The aim was to find, among 13 crystals that contain gallium, a crystal whose formation energy is -0.4991 eV/atom to within 0.0500 eV/atom. Each candidate was calculated separately using PBE+D3 in SIESTA. For each candidate, the mean nearest-neighbour distance from earlier calculations is as follows.

| candidate | structure | mean nearest-neighbour distance (Å) |
|---|---|---|
| GaIn3N4 | P-43m | 2.0709 |
| AlGa4SbAs4 | I-4m2 | 2.5105 |
| GaAs | wurtzite | 2.4830 |
| Al2GaAsP2 | I-4m2 | 2.4001 |
| Al3GaSb4 | P-43m | 2.6853 |
| Ga5SbAs4 | Cm | 2.5050 |
| AlGaSbP | P3m1 | 2.4701 |
| LaGaO3 | Imma | 2.0774 |
| Ga3In2As5 | C2 | 2.5283 |
| GaSb | wurtzite | 2.6809 |
| GaBiO3 | R-3c | 2.0818 |
| Ga5InSb3As3 | Cm | 2.5622 |
| Ga4Sb2AsP | Pm | 2.4902 |

Earlier results for crystals that contain gallium show that those with a larger mean nearest-neighbour distance mostly also have a higher formation energy, and this is used to guide the choice of candidates. The first candidate is AlGaSbP, with a calculated formation energy of -0.2845 eV/atom. Since the result is above the target, I chose a crystal with a smaller mean nearest-neighbour distance, namely Al2GaAsP2 (2.4001 Å), which gave -0.5256 eV/atom. This crystal is therefore the one that was sought.